# Determination of the biaxial strain in the (0001) plane that sets the density of Li2ZrN2 (P-3m1)

To find the biaxial strain in the (0001) plane giving Li2ZrN2 (P-3m1) a density of 4.211 g/cm³ (tolerance 0.010 g/cm³), a series of MACE-MPA-0 calculations was run in MACE 0.3.16. Only the settings -1.6, -0.8, 0, +0.8 and +1.6 % can be run.

A first calculation at 0 % yields 4.257 g/cm³. Stretching a crystal usually lowers its density, and the value so far is too high. The next run accordingly uses +0.8 % and yields 4.208 g/cm³. The result is within the tolerance, so no further runs are needed. Total: two runs. By interpolation between the calculated points, exactly 4.211 g/cm³ corresponds to roughly +0.751 %.